A crystal with a target volume per atom among crystals of the Cu3Au type

I looked for a crystal among 10 crystals of the Cu3Au type with a volume per atom of 12.9 Å³ within 0.1 Å³, calculating one candidate at a time with MS-B86bl in VASP.

The candidates and their known mean atomic masses are as follows.

\begin{tabular}{lr}
\hline
candidate & mean atomic mass (u) \\
\hline
VCo3 & 57 \\
VRu3 & 89 \\
Al3Pt & 69 \\
VMn3 & 54 \\
TaFe3 & 87 \\
TiIr3 & 156 \\
PtRu3 & 125 \\
NbFe3 & 65 \\
Fe3Mo & 66 \\
Co3Pt & 93 \\
\hline
\end{tabular}

In earlier results for crystals of the Cu3Au type, the volume per atom was mostly larger where the mean atomic mass was higher. I took this as the guide for the search.

I started with Fe3Mo. Its volume per atom comes out as 11.6 Å³.

The result is below the target, so I took Co3Pt, with a higher mean atomic mass of 93 u. It gives 12.2 Å³.

A linear estimate through the last two results puts the mean atomic mass at about 125 u. The nearest remaining crystal, PtRu3 at 125 u, gives 13.8 Å³.

After three runs, I have stopped the search with nothing found. The results and the search rule put the mean atomic mass of the wanted crystal between 93 u and 125 u, with 12.9 Å³ as the aim, but no candidate left untried lies in that interval. The closest was Co3Pt, with 12.2 Å³.